## Search over biaxial strain in the (001) plane for a target mean nearest-neighbour distance of InAlN2 (Cm)

At which biaxial strain in the (001) plane does the mean nearest-neighbour distance of InAlN2 (Cm) reach 1.969 Å, within 0.001 Å? This is determined by calculations with PET-MAD-S 1.6 in UPET. No settings other than -0.75, 0, +0.75 and +1.5 % can be run.

At 0 %, 1.958 Å is obtained. Because stretching a crystal usually moves its atoms apart, and the value obtained so far is too low, the search was moved to +0.75 %. This run gave 1.964 Å.

A straight line through the last two runs reaches the target at about +1.38 %. The nearest available setting, +1.5 %, gives 1.969 Å. This is within the tolerance, and the search ends.